**A search of crystals with the antifluorite structure for a chosen band gap**

Which of 12 crystals with the antifluorite structure comes to a band gap of 4.2 eV, give or take 0.1 eV? To find out, PBE0 calculations in the unnamed code are run for one candidate at a time.

For each candidate, the table gives the mean atomic mass, which is known in advance.

| candidate | mean atomic mass (u) |
|---|---|
| K2S | 36.8 |
| K2Se | 52.4 |
| Li2S | 15.3 |
| Li2Te | 47.2 |
| Na2Te | 57.9 |
| K2Te | 68.6 |
| Na2O | 20.7 |
| Li2O | 10.0 |
| Be2C | 10.0 |
| Li2Se | 31.0 |
| Sr2C | 62.4 |
| Na2S | 26.0 |

The choice is guided by earlier results for crystals with the antifluorite structure, in which the band gap mostly falls as the mean atomic mass rises.

The search opens with Li2S, for which the result is 5.0 eV.

The value is too high, which points to a higher mean atomic mass. The next choice, Na2S at 26.0 u, yields 4.2 eV.

The result lies within the allowed deviation from the target, and this crystal ends the search.